Calculations with PBE in SIESTA, one candidate at a time, are to find which of 9 crystals of space group R-3m has a Drude plasma energy of 5.42 eV within 0.20 eV. The volume per atom of each candidate, known from earlier calculations, is listed below.

| candidate | volume per atom (Å³) |
|---|---|
| RhRu | 13.9 |
| Y2C | 23.0 |
| Ba2N | 33.8 |
| LiAg | 16.4 |
| AuPt | 16.8 |
| CaGe2 | 24.8 |
| CaSi2 | 22.6 |
| CuPt | 14.0 |
| Li3In2 | 19.4 |

Since earlier results for crystals of space group R-3m mostly pair a larger volume per atom with a lower Drude plasma energy, the search is steered accordingly. For CaSi2, the first candidate, the Drude plasma energy comes out as 2.29 eV. Since the result is too low, LiAg is taken next, with its smaller volume per atom of 16.4 Å³. It gives 7.71 eV. The last two results, joined by a straight line, point to a volume per atom of about 19.0 Å³. Of the remaining crystals, Li3In2, with 19.4 Å³, is closest and gives 5.35 eV. This crystal matches the target, and the search ends here.